### Share of In replaced by Ga as a control parameter for the volume per atom of InSb (rock salt)

This section determines which share of In replaced by Ga brings the volume per atom of InSb (rock salt) to 25.5 Å³ within 0.2 Å³, using PBEsol in VASP 6.6.1. Calculations are available only at 0, 25, 50, 75 and 100 %.

The search starts at 0 %, where the result is 27.5 Å³. A value that is too high at the extreme setting of the range leaves only one direction open. The search continued with 50 % and obtained 25.5 Å³. With this result inside the tolerance, the search is complete.